Exercise: at which strain along [1-100] under uniaxial stress does the volume per atom of AlIn2As3 (P3m1) reach 26.159 Å³, within 0.020 Å³? We answer this with PET-MAD-S 1.6 calculations in UPET. Consider only -3, -2, -1 and 0 %, since runs at any other setting are not possible here.

Start with 0 %. The result is 26.505 Å³. The current result is too high. It is known that stretching a crystal usually gives it more volume. The search therefore moves to -1 %, which gives 26.384 Å³.

Drawing a straight line through the last two results puts the target near -2.9 %. The closest setting available is -3 %. It gives 26.149 Å³. The result is within the tolerance of the target value, so no further run is needed. The search took three runs.